This study identifies, by calculation, the biaxial strain in the (110) plane required for the density of CuAgRu (I4mm) to equal 10.43 g/cm³ within 0.01 g/cm³. All runs use PET-OMat-S as implemented in UPET 0.3.1. The search is restricted to the discrete settings 0, +0.5, +1 and +1.5 %.

The first calculation, at +0.5 %, gives 10.40 g/cm³.
The present value is too low. Because stretching a crystal usually lowers its density, the appropriate next setting is 0 %, and this yields 10.43 g/cm³.
Agreement with 10.43 g/cm³ is thus achieved within the tolerance, concluding the search after two runs.